**A target density among crystals of space group Imm2 that contain carbon**

We seek, among 9 crystals of space group Imm2 that contain carbon, a crystal whose density equals 6.1 g/cm³ to within 0.1 g/cm³. Each candidate is computed in turn with LDA in SIESTA 5.4.2. For every candidate, mean atomic mass is known in advance:

```json
[
  {"candidate": "Si2GeSnC2", "mean atomic mass (u)": 45},
  {"candidate": "SnC", "mean atomic mass (u)": 65},
  {"candidate": "ZrSi4Ge2C3", "mean atomic mass (u)": 38},
  {"candidate": "Si4Ge2PbC3", "mean atomic mass (u)": 50},
  {"candidate": "Si4GeC", "mean atomic mass (u)": 33},
  {"candidate": "Si4GeSnC4", "mean atomic mass (u)": 35},
  {"candidate": "Si3C2", "mean atomic mass (u)": 22},
  {"candidate": "Ge3C2", "mean atomic mass (u)": 48},
  {"candidate": "Si5GeC4", "mean atomic mass (u)": 26}
]
```

Among crystals of space group Imm2 that contain carbon, a higher mean atomic mass has mostly gone with a higher density in earlier results. The choice of candidates follows this trend.

First in line is ZrSi4Ge2C3, with a density of 4.4 g/cm³.

Next is Si4Ge2PbC3, whose mean atomic mass of 50 u is higher. Its result is 5.2 g/cm³.

A straight line through the last two results puts the target at a mean atomic mass of about 63 u. Closest among those left is SnC (65 u), which gives 6.3 g/cm³.

Combining the completed calculations with the search criterion places the mean atomic mass of the sought crystal between 50 u and 65 u. None of the untested candidates lies within this window. Among the crystals computed so far, SnC came closest, with 6.3 g/cm³.